**Finding a target surface energy within films that contain niobium**

Task: among 10 films that contain niobium, find one with a surface energy of 1.95 J/m², within 0.08 J/m². The surface energy is calculated one candidate at a time with MACE-MPA-0 in MACE.

For each candidate, earlier calculations have already given the mean nearest-neighbour distance:

```
candidate          crystal structure    film  mean nearest-neighbour distance (Å)
ZrNb2CN2(010)                   Immm   9.0 Å                                2.171
NbWSi3Ge(010)                   Amm2   9.2 Å                                2.585
ScNbCo2Sb2(11-20)                R3m   6.3 Å                                2.514
NbAlO4(010)                     Cmmm   6.6 Å                                1.905
Nb2MoCN2(11-20)                P-6m2   8.9 Å                                2.123
Ti2NbN3(010)                    Immm   6.5 Å                                2.083
TaNbP2(100)                     Imm2  10.0 Å                                2.498
NbIrSi(100)                     Pnma   6.4 Å                                2.473
NbMo(100)                       P2/m   6.5 Å                                2.632
TaNb3O8(010)                    Cmmm   7.0 Å                                1.945
```

The choice rests on earlier results for films that contain niobium. There, the surface energy is mostly higher where the mean nearest-neighbour distance is larger.

Starting with Ti2NbN3(010) gives 1.22 J/m². The last result is below the target, so the search moves to a larger mean nearest-neighbour distance. NbIrSi(100), with 2.473 Å, gives 2.93 J/m². A straight line through the last two results puts the target at a mean nearest-neighbour distance of about 2.249 Å. Closest among those left is ZrNb2CN2(010) (2.171 Å), which gives 1.36 J/m². No match was found. Given the rule that guided the search and the values found so far, the mean nearest-neighbour distance of the wanted crystal should fall between 2.171 Å and 2.473 Å. Every untried candidate lies outside that range. The nearest value came from ZrNb2CN2(010), at 1.36 J/m².